Using PBEsol in VASP 6.6.1, we search for the biaxial strain in the (0001) plane that gives ZnO (wurtzite) a volume per atom of 11.586 Å³, within 0.010 Å³. Only the settings -2.25, -1.5, -0.75 and 0 % were available for the calculations.

The first run, at 0 %, gives 11.859 Å³.

The value so far is too high. Since stretching a crystal usually gives it more volume, the next setting should lie on the side that corrects this, so we try -1.5 %, which gives 11.679 Å³.

The straight line through the last two points meets the target at roughly -2.28 %. At -2.25 %, the closest available setting, the result is 11.584 Å³.

The result at -2.25 %, 11.584 Å³, is close enough to 11.586 Å³, and the search ends after three runs.

For reference, every run from this section is collected in the following table, in the order it was carried out.

| strain (%) | volume per atom (Å³) |
|---|---|
| 0 | 11.859 |
| -1.5 | 11.679 |
| -2.25 | 11.584 |